Target: a formation energy of -3.06 eV/atom ± 0.03 eV/atom, among 10 crystals of space group R3. Each formation energy is calculated individually with PW91 in SIESTA 5.4.2. For all candidates, the mean atomic mass is known in advance:

```
candidate,mean atomic mass (u)
Sc2AlGaO6,28
TiAlBi2O6,59
Li2TaNbO6,38
Na2TaNbO6,42
NaLiNb2O6,31
ScAlGa2O6,31
NaLiTaNbO6,40
Nb3AlPtW3,132
ScAlIn2O6,40
ScAlBi2O6,59
```

In earlier results for crystals of space group R3, the formation energy is mostly higher where the mean atomic mass is higher. The search relies on this within these crystals.

The first candidate is NaLiNb2O6, with a formation energy of -2.71 eV/atom.

Since the value is too high, we choose Sc2AlGaO6, whose mean atomic mass is lower at 28 u. The result is -3.05 eV/atom.

With this result, the sought crystal is found and the search is complete.